Goal: among 11 films with (11-20) faces, find one with a surface energy of 1.222 J/m² (tolerance 0.090 J/m²). Each candidate is calculated separately in Quantum ESPRESSO at the PBEsol level. Known mean nearest-neighbour distance values for the candidates, from earlier calculations:

| candidate | crystal structure | film | mean nearest-neighbour distance (Å) |
|---|---|---|---|
| NbVN2(11-20) | P-6m2 | 8.5 Å | 2.028 |
| Y(11-20) | hcp | 9.0 Å | 3.416 |
| Pb5SeS4(11-20) | R-3m | 8.4 Å | 2.737 |
| NbCrAlC(11-20) | P-6m2 | 4.5 Å | 2.140 |
| TiNiSi4(11-20) | R-3m | 7.3 Å | 2.322 |
| Pb2SeS(11-20) | P3m1 | 4.2 Å | 2.739 |
| AlP(11-20) | wurtzite | 9.7 Å | 2.335 |
| ScInN2(11-20) | R-3m | 9.8 Å | 2.151 |
| TiCuO2(11-20) | R-3m | 8.7 Å | 1.886 |
| NiSb(11-20) | NiAs type | 5.9 Å | 2.514 |
| ScGaN2(11-20) | R3m | 9.9 Å | 1.951 |

Choice of candidate uses a trend from earlier results: among films with (11-20) faces, those with a larger mean nearest-neighbour distance mostly have a lower surface energy.

Run 1 is Pb5SeS4(11-20). Result: 0.360 J/m². The result is below target. Next comes TiNiSi4(11-20), whose mean nearest-neighbour distance is smaller at 2.322 Å, and it gives 1.644 J/m². On a linear estimate, the required mean nearest-neighbour distance is about 2.458 Å. The nearest remaining crystal, NiSb(11-20) with 2.514 Å, gives 1.213 J/m². This crystal fits the target, and the search ends after three runs.